Let's find a crystal among 13 crystals of space group C2/m whose volume per atom is 12.96 Å³, within 0.60 Å³. We run CP2K 2026.2 with PBEsol on one candidate at a time.

For every candidate we already know the mean atomic mass, listed below.

```
candidate   mean atomic mass (u)
HfNbIr2O8                     65
Sn2Pb3S5                     102
Ga2O3                         37
TaAlO4                        45
LaLuSe3                      110
LuScO3                        54
Lu4ZrSe4O4                    90
Y2Si2O7                       31
CdPd2Pt                      130
Nb2VN3                        46
Sc2Ti2O7                      27
Mg2VO3                        25
GeSn                          96
```

Among crystals of space group C2/m, earlier results show that a higher mean atomic mass mostly comes with a larger volume per atom. This guides which candidate we try next. The first candidate is Sn2Pb3S5, which gives 25.80 Å³. Too high. Y2Si2O7, whose mean atomic mass is 31 u, is lower in mean atomic mass and gives 13.04 Å³. That settles it: this is the crystal we were looking for, found after two runs.